The following runs, performed with PET-MAD-S 1.6 in UPET 0.3.1, seek the strain along [1-100] under uniaxial stress that brings the density of Ta2N (P-31m) to 15.64 g/cm³, with a tolerance of 0.01 g/cm³. Calculations are available only at the following settings: -2.4, -1.2, 0, +1.2 and +2.4 %.

The search begins at +2.4 %, where the result is 15.44 g/cm³. So far the result is too low. It is known that stretching a crystal usually lowers its density. The search therefore moves to 0 %, which yields 15.59 g/cm³. Linear estimation from the two latest results suggests a setting of about -0.8 %. The nearest one available, -1.2 %, returns 15.66 g/cm³. The target of 15.64 g/cm³ is not reached within the tolerance at any available setting. It falls between the values obtained at -1.2 % and 0 %, which are neighbours in the list of settings. The setting -1.2 % gives the nearest value, 15.66 g/cm³, and linear interpolation suggests about -0.9 % for the target.